I searched for the strain along [1-100] under uniaxial stress at which the uniaxial stress of Li3N (P6_3/mmc) comes to 1.34 GPa, with a tolerance of 0.30 GPa, running PBEsol in VASP 6.6.1. The only settings I can do runs at are -3, -1.5, +1.5 and +3 %.

I started at +3 % and got 2.42 GPa. At this point the value is too high. Since more stretching needs more tensile stress, I moved to -1.5 %, which gave -1.94 GPa. Linearly, the last two runs point to about +1.9 %. I used +1.5 %, the nearest available setting, which comes out at 1.45 GPa. This is close enough to 1.34 GPa, so no further runs were needed.

To sum up, here is each run in the sequence I carried them out:

| strain (%) | uniaxial stress (GPa) |
|---|---|
| 3 | 2.42 |
| -1.5 | -1.94 |
| 1.5 | 1.45 |